This search looks for the biaxial strain in the (0001) plane at which the strain normal to the plane of GaInAs2 (R3m) equals 0.48 %, with a tolerance of 0.05 %. The calculations are done with PBE in the unnamed plane-wave code. The accessible settings are limited to -1, -0.5, +0.5 and +1 %.

A first calculation at +0.5 % yields -0.24 %.

The value so far is too low. Since a crystal that is stretched in a plane usually gets thinner across it, the next setting is -0.5 %. It gives 0.25 %.

The last two runs, joined by a straight line, meet the target near -0.97 %. Of the available settings, -1 % is closest. It gives 0.50 %.

The search ends here, after three runs. The result is within the tolerance.